This section searches 10 crystals that contain tin for a band gap of 1.717 eV, within 0.090 eV. Each candidate is calculated in turn with r2SCAN in the unnamed plane-wave code. For every candidate, the mean atomic mass is already known. It is given in the table below.

| candidate | structure | mean atomic mass (u) |
|---|---|---|
| Si4SnC3 | P3m1 | 33.39 |
| KLaSn2O6 | P4/mmm | 51.14 |
| SnS2 | I-42d | 60.94 |
| Ti12GaIn2Sn | P-6m2 | 62.03 |
| CdSn5S6 | C2/m | 74.86 |
| YPt2SnP | P4/nmm | 125.75 |
| Si3SnO8 | C2 | 27.58 |
| GeSn4C3 | P-43m | 72.94 |
| Si7SnC8 | F-43m | 25.71 |
| GeSnPb2 | P-6m2 | 151.44 |

For crystals that contain tin, earlier results link mean atomic mass and band gap. A higher value of one mostly comes with a lower value of the other. The choice of candidates follows this.

1. The first candidate is Si4SnC3. Its band gap comes out as 0.000 eV.
2. The target is higher than this. A lower mean atomic mass is needed. Si7SnC8, with 25.71 u, yields 1.739 eV.

The result matches the target of 1.717 eV within the tolerance. The search ends with this crystal.